The task is to find the strain along [100] under uniaxial stress at which the mean nearest-neighbour distance of AlAuSe2 (Pmn2_1) reaches 2.4504 Å, to within 0.0010 Å. Calculations with PBE+D3(BJ) in GPAW 26.7.0 are used to answer it. Calculations can only be run at the following settings: -2.4, -1.2, 0, +1.2 and +2.4 %.

Starting at -1.2 %, the value obtained is 2.4452 Å. The result stands too low, and stretching a crystal usually moves its atoms apart. On that basis 0 % is chosen next and gives 2.4510 Å. That is close enough to the target, and the search stops at this point. Interpolated between runs, the setting for exactly 2.4504 Å is approximately -0.12 %.